Screening of crystals that contain gold for a given elastic constant C12

Objective: an elastic constant C12 of 112 GPa ± 5 GPa among 12 crystals that contain gold. Method: PBEsol in VASP, one candidate per run.

Starting point: volume per atom per candidate, from earlier calculations.

```
candidate,volume per atom (Å³)
AuPd (CsCl type),15.784
Ni2AuSn (Heusler),14.219
LiMgAuSn (F-43m),17.965
InAuGe (half-Heusler),21.786
BaAuP (P6_3/mmc),24.761
ScAuSi (half-Heusler),19.083
ScInAu2 (Heusler),18.681
AuSn3 (Cu3Au type),23.652
BeAu (CsCl type),12.549
InCuAu2 (P4/mmm),16.582
BaAu2Se2 (I4/mmm),23.364
GaAuSiSe4 (I-4),24.184
```

The choice of candidates follows a trend seen earlier for crystals that contain gold. Where the volume per atom is larger, the elastic constant C12 is mostly lower.

Run 1: BaAuP, 44 GPa. Since the result is below target, ScAuSi is chosen for its smaller volume per atom of 19.083 Å³. It gives 95 GPa. Fitting a straight line to the last two results gives a volume per atom near 17.190 Å³. InCuAu2, with 16.582 Å³, is closest among those left and returns 107 GPa. That matches the target of 112 GPa, so this crystal is the one sought. The search is complete after three runs.